The study searches 10 films that contain indium for one with a work function of 3.818 eV, within 0.040 eV. We compute the work function for one candidate after another, using PBEsol in Quantum ESPRESSO 7.5. The following table collects the mean nearest-neighbour distance of the candidates, taken from earlier calculations.

| candidate | crystal structure | film | mean nearest-neighbour distance (Å) |
|---|---|---|---|
| Sc2In(11-20) | P6_3/mmc | 5.0 Å | 2.99 |
| YSc2In3N6(100) | C2/m | 9.8 Å | 2.17 |
| TaInS2(11-20) | P-6m2 | 9.8 Å | 2.51 |
| ScGaInN3(11-20) | P3m1 | 4.8 Å | 2.07 |
| TiIn(110) | P4/mmm | 4.2 Å | 2.87 |
| InAg(110) | – | 10 Å, Ag at the surface | 2.80 |
| AlIn4N5(110) | C2/m | 12.1 Å | 2.12 |
| ScIn3(111) | Cu3Au type | 5.1 Å | 3.00 |
| YScInN3(100) | C2/m | 4.9 Å | 2.25 |
| In3NiPd(11-20) | P3m1 | 4.4 Å | 2.67 |

The choice follows a trend in earlier results for films that contain indium: a larger mean nearest-neighbour distance usually comes with a smaller work function. Our first calculation, on ScGaInN3(11-20), returns 4.569 eV. The result exceeds the target. We therefore pick In3NiPd(11-20), whose mean nearest-neighbour distance is larger at 2.67 Å, and obtain 4.402 eV. Too high. The next candidate, ScIn3(111), has a larger mean nearest-neighbour distance (3.00 Å) and yields 3.839 eV. That matches the target of 3.818 eV, and the search stops after three runs.